Choice of biaxial strain in the (001) plane for a target in-plane stress in AlCo (CsCl type)

At what biaxial strain in the (001) plane does AlCo (CsCl type) have an in-plane stress of 2.77 GPa, to within 0.60 GPa? I find out with calculations in GPAW, using PBE. Only the settings -2, -1, +1 and +2 % are open to calculation.

The first run, at −2 %, gives −5.63 GPa. Because more stretching needs more tensile stress, a value that is too low tells me which side to search. I choose +1 % and obtain 3.10 GPa. The result falls inside the tolerance, and I stop the search at this point. Exactly 2.77 GPa would, by interpolation between the runs, lie at about +0.89 %.